# Computational screening of crystals of space group C2/c by density

Which of 8 crystals of space group C2/c has a density of 6.91 g/cm³, within 0.20 g/cm³? We calculate density for one candidate at a time, at the PBE level with the unnamed plane-wave code.

Known values of mean atomic mass for all candidates are given in the following table.

```
candidate  mean atomic mass (u)
Na                         23.0
Ge                         72.6
Sn                        118.7
Mg5Se2                     39.9
Sr                         87.6
LiH                         4.0
Al                         27.0
S                          32.1
```

The choice of candidates relies on a trend from earlier results for crystals of space group C2/c: a higher mean atomic mass mostly goes with a higher density.

The calculation for LiH comes first and returns 0.36 g/cm³. Since the value is too low, Sn is tried next, having a higher mean atomic mass of 118.7 u. It yields 6.84 g/cm³. Since this agrees with the target of 6.91 g/cm³, the search ends with this crystal.